Searching among germanium vacancies for a prescribed defect formation energy

Calculations with SevenNet-l3i5 in SevenNet 0.13.0 are performed on one candidate at a time to find which of 13 germanium vacancies has a defect formation energy of 8.84 eV, within 0.40 eV. Earlier calculations provide the outward shift of the neighbours for each candidate, as summarized below.

```
candidate   crystal structure                                               defect  mean outward shift of neighbours (Å)
Ge3SnSe3S                 R3m  Ge vacancy (next to 3 S and 3 Se), cell of 31 atoms                                 0.079
Ge2SnN4                P2_1/m           Ge vacancy (site 1 of 2), cell of 27 atoms                                 0.099
W2MoSi4Ge2               Fmm2                         Ge vacancy, cell of 26 atoms                                -0.038
Ge7C                    P-43m          Ge vacancy (next to 4 Ge), cell of 31 atoms                                -0.442
Ge7Pb                    P3m1           Ge vacancy (site 4 of 7), cell of 31 atoms                                -0.613
SiGe5N8                    Pm           Ge vacancy (site 1 of 5), cell of 27 atoms                                 0.048
Li4GeO4                  Cmcm                         Ge vacancy, cell of 35 atoms                                 0.245
GeSb2Te4                 R-3m                         Ge vacancy, cell of 27 atoms                                 0.006
Si2GeSnC2                P3m1                         Ge vacancy, cell of 23 atoms                                -0.406
Si3Ge                    P3m1           Ge vacancy (site 1 of 3), cell of 47 atoms                                -0.300
SiGe2SnO8                Cmmm                         Ge vacancy, cell of 23 atoms                                 0.128
HfSiGe2O8                Cmmm                         Ge vacancy, cell of 23 atoms                                 0.174
CoGe                    P2_13                         Ge vacancy, cell of 31 atoms                                -0.034
```

For germanium vacancies, it is known from earlier results that the defect formation energy is mostly higher where the outward shift of the neighbours is larger. This relation served as a guide in the search.

1. The search is begun with the Ge vacancy in Ge7Pb, giving -0.04 eV.
2. The value is too low, and the Ge vacancy in W2MoSi4Ge2, having a larger outward shift of the neighbours of -0.038 Å, is therefore examined. It gives 0.38 eV.
3. The result lies below the target. Accordingly, the Ge vacancy in HfSiGe2O8, whose outward shift of the neighbours of 0.174 Å is larger, is calculated next and gives 9.48 eV.
4. A straight-line estimate through the latest two results gives an outward shift of the neighbours of about 0.159 Å. Of the candidates not yet calculated, the Ge vacancy in SiGe2SnO8 lies nearest, at 0.128 Å, and yields 10.27 eV.
5. Against the expected trend, the Ge vacancy in SiGe2SnO8 gives a value further from the target. Evidently the outward shift of the neighbours is not the sole factor, and further candidates are examined. To lower the result, a crystal with a smaller outward shift of the neighbours is selected: the Ge vacancy in SiGe5N8 (0.048 Å). Its calculation yields 9.05 eV.

This crystal is therefore the one that was sought, and the search was concluded after five runs.